Share of S replaced by Te needed for a given lattice parameter c in Cs2HgS2 (Pbam)

This search varies the share of S replaced by Te for Cs2HgS2 (Pbam). The target is a lattice parameter c of 4.8880 Å, give or take 0.0300 Å. The calculations use PBEsol in GPAW. Runs are possible only at 0, 25, 50, 75 and 100 %.

First run: at 100 %, the value is 5.0524 Å.
The first run sat at the edge of the available settings. Its value came out too high. All remaining candidates lie on one side, and 50 % is next. It yields 4.7673 Å.
The last two runs, joined by a straight line, hit the target near 71 %. The closest available setting is 75 %, which gives 4.9057 Å.
This result meets the target. The search stops after three runs.